### Candidate selection for a required formation energy among crystals of space group Cm

Which of 10 crystals of space group Cm has a formation energy of -2.9679 eV/atom, within 0.1000 eV/atom? Candidates are calculated one by one, using MACE-MPA-0+D3(BJ) in MACE.

For each candidate, the mean nearest-neighbour distance from previous calculations is tabulated below.

| candidate | mean nearest-neighbour distance (Å) |
|---|---|
| MgZnCd2S4 | 2.411 |
| AlGa4InN6 | 1.936 |
| Sc2SiSnO7 | 1.827 |
| Y2Sc3AlN6 | 2.191 |
| Ga8AsP7 | 2.362 |
| Ba2Zr3HfSn2O12 | 2.173 |
| GeSnSb4Te8 | 2.980 |
| Ga6Se5S | 2.425 |
| Al3GaSbAs3 | 2.471 |
| Sn4SeS7 | 2.580 |

For crystals of space group Cm, previous results indicate that the formation energy is mostly higher where the mean nearest-neighbour distance is larger. The choice of the next candidate follows this trend.

1. Starting with Ga6Se5S, the formation energy comes out at -0.6231 eV/atom.
2. The value exceeds the target. We therefore moved to Sc2SiSnO7, whose mean nearest-neighbour distance is smaller at 1.827 Å, and obtained -2.9851 eV/atom.

That identifies the crystal sought. The search is complete after two runs.